Crystals that contain titanium with a specified formation energy

This section searches 13 crystals that contain titanium for a formation energy of -1.1993 eV/atom within 0.1000 eV/atom, calculating one candidate after another with AM05 in SIESTA 5.4.2.

Values of mean nearest-neighbour distance for the candidates, from earlier calculations:

```
candidate	structure	mean nearest-neighbour distance (Å)
TiAg	P4/nmm	2.75
TiNbCN	P3m1	2.18
Ti2SN2	Cmc2_1	1.97
HfTiO4	P-4m2	1.98
KLaZrTiO6	I-4	2.10
K8TiPbO8	P1	2.27
Ti2CuS4	spinel	2.28
TiHgN2	P3m1	1.95
Ti4GeSnO12	C222	1.80
Ti3GeO8	R3m	1.78
TiNbMo2N4	Pmmm	2.13
HfTiO4	P2/c	1.95
TiZn	CsCl type	2.68
```

The choice is guided by earlier results for crystals that contain titanium, in which a larger mean nearest-neighbour distance was mostly accompanied by a higher formation energy. The first candidate is HfTiO4 (P-4m2), with a formation energy of -3.2586 eV/atom. The result falls short of the target. The next candidate has a larger mean nearest-neighbour distance: TiZn (2.68 Å), giving -0.1857 eV/atom. The result exceeds the target. The next candidate has a smaller mean nearest-neighbour distance: Ti2CuS4 (2.28 Å), giving -1.2608 eV/atom. This is the crystal sought. The search is complete after three runs.